Finding the strain along [1-100] under uniaxial stress that gives AlGaSbAs (P3m1) the volume per atom we want

Which strain along [1-100] under uniaxial stress gives AlGaSbAs (P3m1) a volume per atom of 26.662 Å³, to within 0.020 Å³? We find out by calculating with PBE in the unnamed code. The runs are limited to -1, -0.5, 0, +0.5 and +1 %, and nothing in between.

At -0.5 %, our first calculation gives 26.699 Å³. Right now we are too high. Here the physics helps: stretching a crystal usually gives it more volume. That points us to -1 %, which gives 26.623 Å³. No setting does the job. The neighbours -1 % and -0.5 % bracket 26.662 Å³, but both miss the tolerance. Of the two, -0.5 % gets nearest, with 26.699 Å³. Interpolating linearly between them, we would hit 26.662 Å³ at about -0.74 %.